Screening crystals of two elements for a given effective hole mass

Which of 9 crystals of two elements has an effective hole mass of 0.33 mₑ, within 0.07 mₑ? The effective hole mass is calculated with PBE+D3(BJ) in VASP 6.6.1, one candidate at a time. The table lists the band gap of every candidate, taken from earlier calculations.

| candidate | band gap (eV) |
|---|---|
| MgO (rock salt) | 4.8 |
| SiC (zinc blende) | 1.4 |
| AlAs (wurtzite) | 1.7 |
| AlS (P6_3mc) | 1.4 |
| CaF2 (fluorite) | 7.2 |
| SF4 (P2_12_12_1) | 4.6 |
| InS (P-6m2) | 0.7 |
| SnO (Cmc2_1) | 1.2 |
| CaBr2 (Pnnm) | 4.5 |

Earlier results for crystals of two elements show that those with a larger band gap mostly have a larger effective hole mass. This guides the choice of candidates.

1. The first candidate is CaF2. Its effective hole mass comes out as 1.97 mₑ.
2. The result exceeds the target. Next comes CaBr2, whose band gap is smaller at 4.5 eV. Result: 0.92 mₑ.
3. Above target, so the next candidate is AlAs, with a smaller band gap of 1.7 eV. It gives 0.30 mₑ.

With this result inside the tolerance, the crystal is identified and the search is complete after three runs.